## Share of Te replaced by S needed to reach a target lattice parameter a in Bi2Te3 (single layer)

The task is to find the share of Te replaced by S at which Bi2Te3 (single layer) has a lattice parameter a of 4.3198 Å, to within 0.0200 Å. The calculations use PBE in VASP. The data set covers the settings 0, 33.3, 50, 83.3 and 100 % and no others.

Run one is made at 50 %. It gives 4.2308 Å. The value falls short of the target, but from one run the direction cannot be known. A second run at 83.3 % gives 4.1224 Å. A linear estimate from the last two results puts the target near 23 %. We run the closest available setting, 33.3 %, and obtain 4.3091 Å. The value is within the tolerance, which completes the search after three runs.